Question: which of 14 crystals of three elements has a mean nearest-neighbour distance of 2.579 Å, within 0.040 Å? The mean nearest-neighbour distance is calculated for one candidate at a time with PBEsol in Quantum ESPRESSO 7.5. Known values of mean atomic mass for all candidates are given in the following table.

| candidate | mean atomic mass (u) |
|---|---|
| Li2GaRh (F-43m) | 46.6 |
| Ni2Cu2Ir (I4/mmm) | 87.3 |
| PbZrO3 (Pnma) | 69.3 |
| B2PN (P-3m1) | 16.7 |
| AlGa2N3 (Immm) | 34.7 |
| NbAl2Ni9 (P4/mmm) | 56.3 |
| Tl3AsSe3 (R3m) | 132.1 |
| Ca3SbP (Pmm2) | 54.6 |
| VAg4O4 (I-4) | 60.7 |
| Sr3CaSe4 (Pm-3m) | 77.4 |
| Hg2SeS (Pmc2_1) | 128.1 |
| Al3GaSe6 (R3) | 62.4 |
| In2SbAs (Cm) | 106.6 |
| TiCoSb (half-Heusler) | 76.2 |

For crystals of three elements, earlier results link a higher mean atomic mass to a larger mean nearest-neighbour distance in most cases. The choice of candidates follows that trend. The first candidate is Ca3SbP, and its mean nearest-neighbour distance comes out as 2.897 Å. With the result too high, the search moves to B2PN, whose mean atomic mass is 16.7 u, a lower value. It yields 1.912 Å. Linear estimate from the last two results: a mean atomic mass of about 42.4 u. The closest candidate left is Li2GaRh, at 46.6 u, which yields 2.559 Å. This is the crystal the search was looking for, so it ends here.